### Finding the strain along [100] under uniaxial stress that gives B3PN2 (I-4m2) the wanted minimum direct gap

I searched for the strain along [100] under uniaxial stress that gave B3PN2 (I-4m2) a minimum direct gap of 1.164 eV within 0.020 eV, calculating each setting with PBEsol in VASP. Only the settings 0, +1.5, +3 and +4.5 % were available for runs, so I could not check anything in between.

At +1.5 %, the first result was 1.360 eV. Too high, and one point was not enough to know the direction. A second run at +4.5 % gave 1.157 eV. The result was within the tolerance, which ended the search after two runs.